A target effective electron mass among crystals that contain zirconium

The goal is an effective electron mass of 1.959 mₑ, with a tolerance of 0.070 mₑ, among 11 crystals that contain zirconium. We work through them one by one with r2SCAN calculations in the unnamed code. One thing to keep in mind: the structures were relaxed beforehand with a different method, PBEsol. We can start from what earlier calculations tell us, namely the minimum direct gap of each candidate:

```json
[
  {"candidate": "Ba3ZrHf2O9", "structure": "P4/mmm", "minimum direct gap (eV)": 4.065},
  {"candidate": "Ba2CaZr3O9", "structure": "Cmmm", "minimum direct gap (eV)": 4.053},
  {"candidate": "SrCaZr2O6", "structure": "I-42m", "minimum direct gap (eV)": 4.382},
  {"candidate": "ZrHf3Se8", "structure": "Amm2", "minimum direct gap (eV)": 0.614},
  {"candidate": "ZrHf2N4", "structure": "R3m", "minimum direct gap (eV)": 1.305},
  {"candidate": "Ba2ZrPbO6", "structure": "I4/m", "minimum direct gap (eV)": 2.702},
  {"candidate": "Zr2Hf2SnO10", "structure": "R-3m", "minimum direct gap (eV)": 3.795},
  {"candidate": "Zr4TiO10", "structure": "R-3m", "minimum direct gap (eV)": 2.535},
  {"candidate": "Ba3SrZr2Pb2O12", "structure": "I4mm", "minimum direct gap (eV)": 1.045},
  {"candidate": "Zr3HfO8", "structure": "I-42m", "minimum direct gap (eV)": 4.735},
  {"candidate": "ZrSiGe2O6", "structure": "Pmm2", "minimum direct gap (eV)": 2.669}
]
```

The choice is guided by earlier results for crystals that contain zirconium, in which a larger minimum direct gap mostly came with a larger effective electron mass.

First we calculate ZrHf2N4. The result is 0.288 mₑ. We're under the target, so the next candidate should have a larger minimum direct gap. Zr2Hf2SnO10 has 3.795 eV, and it comes out at 1.972 mₑ. Since the result is within the tolerance of the target value, this is the crystal we wanted.